Using LDA in GPAW, we calculate the maximum zone-centre phonon frequency without LO shift of 10 crystals that contain tin one at a time until one reaches 395.4 cm⁻¹, within 10.0 cm⁻¹.

The mean atomic mass is known for all candidates. The table collects it.

| candidate | mean atomic mass (u) |
|---|---|
| Ag2Sn (antifluorite) | 111.48 |
| CsSnI2Br (P4/mmm) | 117.06 |
| LuZnSn (half-Heusler) | 119.69 |
| SnPbTe2 (R-3m) | 145.28 |
| MgAgPdSn (F-43m) | 89.33 |
| CdSnTeSe (P3m1) | 109.42 |
| SnC7 (P-43m) | 25.35 |
| GeSn (rock salt) | 95.67 |
| Si2Ge3Sn (I-4m2) | 65.46 |
| PtSn2 (fluorite) | 144.17 |

Earlier results on crystals that contain tin point to a trend: where the mean atomic mass is higher, the maximum zone-centre phonon frequency without LO shift is mostly lower. This trend guides the choice. Our first choice, SnC7, yields 1183.6 cm⁻¹. The value is too high. Next comes Ag2Sn, whose mean atomic mass of 111.48 u is higher, and it gives 161.3 cm⁻¹. A straight line through the last two results puts the target at a mean atomic mass of about 91.76 u. Of the candidates left, MgAgPdSn comes nearest (89.33 u), and it gives 227.0 cm⁻¹. Too low. A lower mean atomic mass should help, so we try Si2Ge3Sn (65.46 u) and get 390.8 cm⁻¹. That value matches the target, 395.4 cm⁻¹, and the search ends after four runs.